To find which of 12 crystals that contain chlorine reaches a band gap of 0.9 eV (within 0.2 eV), candidates were run one by one with PBE in GPAW 26.7.0. From earlier calculations, the formation energy of each candidate is:

| candidate | formation energy (eV/atom) |
|---|---|
| CsSrICl2 (P4mm) | -2.169 |
| Cs2InSbBrCl5 (I4mm) | -1.388 |
| K2SnCl6 (P2_1/c) | -1.521 |
| Sr2Zr2Sb3Cl3 (Amm2) | -1.168 |
| Cs4NbBiCl12 (R-3m) | -1.645 |
| Na6CdCl8 (Fm-3m) | -1.719 |
| LaTaP2Cl2 (R-3m) | -0.696 |
| Ba2MgCl6 (P-3m1) | -2.250 |
| Cs4NbBiBr3Cl9 (Cm) | -1.586 |
| K2WBr3Cl3 (Fmm2) | -1.226 |
| KNaCl2 (R-3m) | -1.910 |
| LiCl (rock salt) | -1.854 |

Guided by earlier results for crystals that contain chlorine, where a higher formation energy mostly came with a smaller band gap, the search picks candidates accordingly. A first calculation for KNaCl2 returns 5.0 eV. With the result too high, the search moves to Sr2Zr2Sb3Cl3, whose formation energy is -1.168 eV/atom, a higher value. It yields 0.0 eV. From the last two results, a linear estimate calls for a formation energy of roughly -1.302 eV/atom. Next is K2WBr3Cl3, with -1.226 eV/atom, returning 0.0 eV. With the result too low, the search moves to Cs2InSbBrCl5, whose formation energy is -1.388 eV/atom, a lower value. It yields 0.9 eV. Since this crystal fits, the search stops after four runs.